Which of the crystals of four elements has the wanted minimum direct gap

The search covers 12 crystals of four elements. Goal: a minimum direct gap of 0.44 eV, within 0.10 eV. Each candidate is run separately with LAK in VASP 6.6.1. Geometries were taken from PBEsol relaxations done before these calculations.

The mean atomic mass is already known for every candidate:

```
candidate	mean atomic mass (u)
Y2AgAuO4 (P-6m2)	68.3
ScAlGa2N4 (R3m)	33.4
Cd4Hg3Te6Se (Cm)	135.4
Ba2LaVO6 (I4/m)	56.1
Mg4ZrGeO8 (C2/m)	27.8
Na2TaNbO6 (R3)	41.6
AlGaInSb3 (Imm2)	96.1
In2Sb2Te3S3 (Cm)	95.2
Y6ScAlN8 (P2/m)	44.8
Al4GaBN6 (Cm)	22.7
Sc2TiN2O2 (P-6m2)	28.3
Ga2Tl2Te3Se (Fmm2)	126.2
```

For crystals of four elements, a higher mean atomic mass has mostly come with a smaller minimum direct gap in earlier results, and the choice uses this.

Starting with In2Sb2Te3S3 gives 0.96 eV.

Too high. A crystal with a higher mean atomic mass comes next: AlGaInSb3, at 96.1 u. It gives 0.85 eV.

To bring the value down, the next candidate has a higher mean atomic mass: Ga2Tl2Te3Se (126.2 u). It returns 0.84 eV.

The last result is above the target, so the search moves to a higher mean atomic mass. Cd4Hg3Te6Se, with 135.4 u, gives 0.47 eV.

With this result, the crystal sought is identified.